This section seeks, among 9 films that contain yttrium, one whose ionisation energy is 6.568 eV within 0.100 eV. Each candidate is calculated in turn with PBE in VASP. Before these calculations, all structures were relaxed with PBEsol. Earlier calculations give the band gap of each candidate, as listed below.

```
candidate	crystal structure	film	band gap (eV)
YInP2(110)	–	8 Å, Y at the surface	0.6
La3YO6(010)	Cm	7.7 Å	2.8
YScN2(110)	P4/mmm	4.7 Å	0.4
Y2O3(0001)	R-3c	14.9 Å	2.2
YAlO3(11-20)	R-3c	10.5 Å	4.1
Y2HfSiO7(010)	Cm	13.8 Å	3.9
Y4InN5(010)	Immm	9.7 Å	0.8
YAgTe2(100)	P-42_1m	17.3 Å	0.7
Y3AlN4(11-20)	R-3m	8.3 Å	0.5
```

As earlier results for films that contain yttrium show, those with a larger band gap tend to have a higher ionisation energy, which serves as a guide in choosing candidates.

A first calculation for Y3AlN4(11-20) yields 2.921 eV. The result is too low, so the next candidate should have a larger band gap: Y2HfSiO7(010), at 3.9 eV, which gives 5.587 eV. With the value too low, YAlO3(11-20) follows, having a larger band gap of 4.1 eV. It gives 6.526 eV. This crystal is therefore the one that was sought.